Among 14 films that contain selenium, we seek one with an ionisation energy of 2.897 eV within 0.090 eV. The calculations use r2SCAN as implemented in VASP 6.6.1, one candidate at a time.

For each candidate, the mean nearest-neighbour distance is known from previous calculations. These values are shown below.

```
candidate          crystal structure    film  mean nearest-neighbour distance (Å)
InAgSe2(110)                   I-42d   4.3 Å                               2.5412
KSeCN(010)                      Pbcm  16.7 Å                               1.7659
ZnCd4Te4Se(11-20)                R3m   6.7 Å                               2.6848
CdPbSeS(10-10)                P6_3mc   3.6 Å                               2.6096
Cs2Se(001)                      Pnma  21.4 Å                               3.5454
Cd3SeS2(100)                    Imm2   8.4 Å                               2.5123
Sn4PbSe5(100)                 I4/mmm   4.2 Å                               2.7713
RbBSe3(001)                   P2_1/c   5.9 Å                               2.2818
RuSe2(001)                      Pa-3  12.0 Å                               2.4248
SnSe(001)                  rock salt   6.0 Å                               2.6856
LaCuSeO(100)                  P4/nmm   4.0 Å                               2.3409
MgZnSeS(11-20)                   R3m   8.0 Å                               2.3454
Be4CdSe2S3(11-20)                R3m   3.6 Å                               2.0772
MgPb2Te2Se(110)                 I4mm   6.3 Å                               2.8286
```

In earlier results for films that contain selenium, a larger mean nearest-neighbour distance usually accompanies a lower ionisation energy. Candidates are chosen with this in mind.

The first candidate is MgZnSeS(11-20). Its ionisation energy comes out as 6.309 eV. The result is too high. We therefore pick a crystal with a larger mean nearest-neighbour distance: MgPb2Te2Se(110), at 2.8286 Å. It gives 4.714 eV. We draw a straight line through the last two results. It places the target near a mean nearest-neighbour distance of 3.3791 Å. The nearest remaining candidate, Cs2Se(001) at 3.5454 Å, gives 2.889 eV. With this result inside the tolerance, the search identifies this crystal and stops.